A target density among crystals that contain tantalum

The search covers 12 crystals that contain tantalum. The goal is a density within 0.300 g/cm³ of 9.915 g/cm³, computed with r2SCAN in GPAW for one candidate after another. Known values of mean atomic mass for all candidates:

| candidate | structure | mean atomic mass (u) |
|---|---|---|
| TaW3Mo2N6 | P3m1 | 84.03 |
| TaNb2P3 | Immm | 76.61 |
| CsTaS3 | P6_3mc | 82.01 |
| ZrTaNb2N4 | P3m1 | 64.25 |
| Ta3As5 | P4/mmm | 114.68 |
| Ta3B2C | Amm2 | 96.08 |
| ScTaPb2O6 | Amm2 | 73.63 |
| TaNbW5Mo | R3m | 161.13 |
| TiTaW5Mo | R3m | 155.50 |
| Ta2VMoC2 | P3m1 | 88.80 |
| Ta3Cr5 | P4/mmm | 100.35 |
| Ta3Nb4W | Pmmm | 137.29 |

Earlier results for crystals that contain tantalum show that those with a higher mean atomic mass mostly have a higher density. This guides the choice. The first candidate is Ta3Nb4W, with a density of 12.838 g/cm³. The result lies above the target. A crystal with a lower mean atomic mass comes next, Ta3As5 (114.68 u), and gives 11.180 g/cm³. Drawing a straight line through the last two points gives a mean atomic mass of about 97.43 u for the target. Ta3B2C, with 96.08 u, is the nearest remaining candidate and gives 13.265 g/cm³. Contrary to what its mean atomic mass suggests, the value for Ta3B2C moved away from the target. Factors other than the mean atomic mass matter, and the search goes on. Since the value exceeds the target, we pick ZrTaNb2N4, with a lower mean atomic mass of 64.25 u. Its result is 9.781 g/cm³. This crystal is the match, and the search concludes.